# Which share of Sn replaced by Pb puts the lattice parameter b of Si4Ge3Sn3 (Cm) where I want it

I want to find the share of Sn replaced by Pb at which the lattice parameter b of Si4Ge3Sn3 (Cm) reaches 4.14 Å, within 0.01 Å, using PET-MAD-S 1.6 calculations in UPET 0.3.1. Runs are possible at 0, 33.3, 50, 83.3 and 100 % and at no other setting.

First setting tried: 83.3 %. Result: 4.21 Å. The value is above the target. To find out which way to move, I ran 100 %, which gives 4.22 Å. Wrong direction. Next is 50 %, on the other side, which gives 4.18 Å. Right direction, not far enough. Next is 0 %, further on, which gives 4.14 Å. This is within tolerance, so the search ends after four runs.

For the record, these are all the runs in the order they were made.

| share replaced (%) | b (Å) |
|---|---|
| 83.3 | 4.21 |
| 100 | 4.22 |
| 50 | 4.18 |
| 0 | 4.14 |